Runs at different values of the biaxial strain in the (0001) plane were performed with PBE+D3(BJ) in GPAW in order to bring the minimum direct gap of ZrS2 (CdI2 type) to 1.327 eV, within 0.005 eV. Runs are possible at 0, +0.5, +1 and +1.5 % only, and no other settings were considered.

The search is started at 0 %, which yields 1.393 eV.

Since the value at the extreme setting used first was too high, the search was continued on the only remaining side, with +1 %. A value of 1.330 eV was obtained.

The result therefore agrees with the target of 1.327 eV within the tolerance, so no further runs were made. In total, two runs were required.